This search looks for the pressure at which the mean nearest-neighbour distance of YNiSb (half-Heusler) comes to 2.7225 Å, within 0.0020 Å, using PET-OMat-S in UPET 0.3.1. The search is limited to the settings 0, 1.5, 3 and 4.5 GPa.

At 0 GPa, the first calculation yields 2.7516 Å.

The current result is too high, and pressure usually brings the atoms closer together. The next run therefore uses 3 GPa and yields 2.7225 Å.

This value falls within the tolerance, and the search concludes.